This page tracks a search: what biaxial strain in the (110) plane brings the density of LaInAg2 (Heusler) to 8.013 g/cm³, to within 0.008 g/cm³? The calculations use MACE-MPA-0 in MACE. We can run the calculations only at 0, +0.75, +1.5 and +2.25 %.

Starting at 0 %, we obtain 8.114 g/cm³. The current value is too high. Physics tells us that stretching a crystal usually lowers its density. On that basis we pick +0.75 % next and get 8.064 g/cm³. The linear estimate from the last two runs points to about +1.51 %, so we run the nearest setting, +1.5 %, and get 8.012 g/cm³. With this result inside the tolerance, the search is complete.